Among 13 crystals of space group Pmn2_1, one with a density of states near the Fermi level of 0.150 states/eV per atom, within 0.007 states/eV per atom, is sought. Calculations with PBEsol in CP2K are run one candidate at a time. The structures used here were relaxed with r2SCAN before these calculations were made.

For each candidate, the known mean atomic mass is shown in the table.

```
candidate,mean atomic mass (u)
Ga2AsN,57
PdPtSiGe,101
NiPdSi2,55
GaNiPdAs,77
NiPdSiGe,66
PtIrGe2,133
NiIrSi2,77
NiPtSi2,77
PdPtSi2,89
CoNiSi2,43
Pt2SiGe,123
TiNiSi2,41
CoPtSiGe,89
```

Earlier results for crystals of space group Pmn2_1 show a trend. Those with a higher mean atomic mass mostly have a lower density of states near the Fermi level. We use this to guide the choice.

We start with Pt2SiGe, which gives 0.240 states/eV per atom. The result is above the target. The next choice is PtIrGe2, with a higher mean atomic mass of 133 u. It gives 0.151 states/eV per atom. The value fits the target within the tolerance. The search ends after two runs.